Among 13 crystals that contain silver, which one reaches an elastic constant C11 of 87.8 GPa, within 7.0 GPa? We calculate the elastic constant C11 with PET-MAD-S 1.6 in UPET, candidate by candidate.

The formation energy of every candidate is known from earlier calculations. Here they are.

```
candidate           formation energy (eV/atom)
Zn2Ag3 (R-3m)                            0.004
AlGaAg2S4 (I-4)                         −0.795
AgAuPd2Sn (P3m1)                        −0.173
LiAl2AgSe4 (I-4)                        −1.007
AgRu2W (Heusler)                         0.292
AgAuSn (R3m)                             0.087
Sr2AgPt (R3m)                           −0.498
In2AgBiSe2 (I-4m2)                      −0.325
K2Ag2TeSe (P4mm)                        −0.782
Li4AgBr5 (R-3m)                         −1.580
La3AgIr8 (R3m)                          −0.521
InCuAg2Au (R3m)                          0.077
LiGaAg2 (Heusler)                       −0.197
```

For crystals that contain silver, formation energy and elastic constant C11 tend to rise together. A higher formation energy mostly means a higher elastic constant C11. This trend steers the search.

1. We start with Sr2AgPt. The result is 77.1 GPa.
2. Too low. The next choice is In2AgBiSe2, whose formation energy is higher, at −0.325 eV/atom. Its result is 68.2 GPa.
3. This goes against the rule of thumb: In2AgBiSe2 lies further from the target. The formation energy alone does not decide the outcome. We go on. We are below the target. We pick a crystal with a higher formation energy. That is AgAuPd2Sn, with −0.173 eV/atom, and it gives 136.6 GPa.
4. The linear estimate from the last two results is a formation energy of about −0.281 eV/atom. Among the remaining candidates, LiGaAg2 is nearest, with −0.197 eV/atom. The result is 87.4 GPa.

This is the crystal we wanted. No further candidates are needed.